**Strain along [1-100] under uniaxial stress as a route to a target Fermi velocity in BaSi2 (CdI2 type)**

Calculations with r2SCAN in VASP 6.6.1 serve to find the strain along [1-100] under uniaxial stress that brings the Fermi velocity of BaSi2 (CdI2 type) to 5.809 ×10⁵ m/s, to within 0.004 ×10⁵ m/s. Calculations are available only at -3, -2, -1 and 0 %, so the answer must be chosen from these settings.

The search begins at 0 % with a value of 5.728 ×10⁵ m/s. The value from the first run, made at a limiting setting, falls below the target. The search therefore continues on the only side left, where -1 % gives 5.760 ×10⁵ m/s.

From a linear estimate based on the last two runs, the target should lie near -2.5 %. The run at -3 %, the nearest available setting, gives 5.812 ×10⁵ m/s. With this result inside the tolerance, the search stops.